# The share of Si replaced by Bi at which WSi2 (I4/mmm) reaches a target density of states near the Fermi level

For WSi2 (I4/mmm), we search for the share of Si replaced by Bi that gives a density of states near the Fermi level of 0.308 states/eV per atom, within 0.009 states/eV per atom, using PBE as implemented in SIESTA 5.4.2. The calculations start from structures relaxed with PBEsol. We compute this quantity only at 0, 5.56, 10 and 25 %.

At 0 %, the calculation yields 0.124 states/eV per atom.

Because the first run sits at an extreme setting and its value falls short of the target, every remaining candidate lies on one side. The next run uses 5.56 % and yields 0.169 states/eV per atom.

A straight line through the last two runs reaches the target at about 22.7 %. The nearest available setting, 25 %, gives 0.308 states/eV per atom.

With this value inside the tolerance around the target of 0.308 states/eV per atom, the search concludes.